**A target bulk modulus among crystals of space group Fm-3m**

The workflow calculates the bulk modulus of 11 crystals of space group Fm-3m, one at a time. It stops when a result lies within 2 GPa of 72 GPa. The calculations use rigid-ion Morse in LAMMPS. The table below gives the known volume per atom of each candidate. The values are taken from earlier calculations.

| candidate | volume per atom (Å³) |
|---|---|
| BaCaTi2O6 | 12.156 |
| Sr2ZrSnO6 | 13.914 |
| Sr2ZrTiO6 | 13.146 |
| Sr2TiSnO6 | 12.735 |
| SrCaTi2O6 | 11.742 |
| BaSrZr2O6 | 14.586 |
| Sr6SnO8 | 17.551 |
| BaSrGe2O6 | 11.627 |
| Sr2SiGeO6 | 10.828 |
| Ca2SiGeO6 | 10.080 |
| Ba2ZrSnO6 | 14.395 |

Earlier results cover crystals of space group Fm-3m. They show that a larger volume per atom mostly comes with a lower bulk modulus. The workflow uses this to pick candidates. Ba2ZrSnO6 is calculated first. It gives 166 GPa. The result lies above the target. The search moves to a larger volume per atom. The next candidate is Sr6SnO8, with 17.551 Å³. It yields 72 GPa. Its result matches the target of 72 GPa within the tolerance. This crystal is the one sought.